**Searching over the biaxial strain in the (0001) plane for a target density in Si2Sn (P3m1)**

At what biaxial strain in the (0001) plane does the density of Si2Sn (P3m1) reach 3.85 g/cm³, to within 0.01 g/cm³? We answer this with calculations using GFN1-xTB in tblite. Calculations can only be run at the following settings: -3.6, -2.4, -1.2 and 0 %.

Starting at -1.2 %, we obtain 3.91 g/cm³.

At this stage the value is too high. We know that stretching a crystal usually lowers its density, so we move to 0 % and obtain 3.86 g/cm³. That is within the tolerance, so the search finishes after two runs.